## Strain along [1-100] under uniaxial stress required for a given maximum zone-centre phonon frequency without LO shift of Mo2SeS3 (P3m1)

For Mo2SeS3 (P3m1), the strain along [1-100] under uniaxial stress is varied until the calculated maximum zone-centre phonon frequency without LO shift equals 462.4 cm⁻¹ within 0.5 cm⁻¹. All runs use PBE+D3(BJ) in the unnamed code. Only the following settings can be evaluated: -3, -1.5, 0, +1.5 and +3 %.

The first run, at 0 %, gives 461.2 cm⁻¹. The result lies below the target. To establish the direction, a second run is carried out at +3 %, which yields 455.2 cm⁻¹. The last step went in the wrong direction, so the next run is made at -3 %, on the other side. It gives 466.2 cm⁻¹. A straight line through the last two runs reaches the target at about -0.9 %. The nearest available setting is -1.5 %, which gives 463.8 cm⁻¹. No setting is found. The target of 462.4 cm⁻¹ falls between the results of -1.5 % and 0 %, which are adjacent settings, and neither is within the tolerance. The result for 0 %, 461.2 cm⁻¹, is the closer of the two. Linear interpolation gives about -0.7 % as the setting that would meet the target.

For reference, the complete set of runs is tabulated below in the sequence in which they were carried out.

| strain (%) | max. phonon at Γ, no LO shift (cm⁻¹) |
|---|---|
| 0 | 461.2 |
| 3 | 455.2 |
| -3 | 466.2 |
| -1.5 | 463.8 |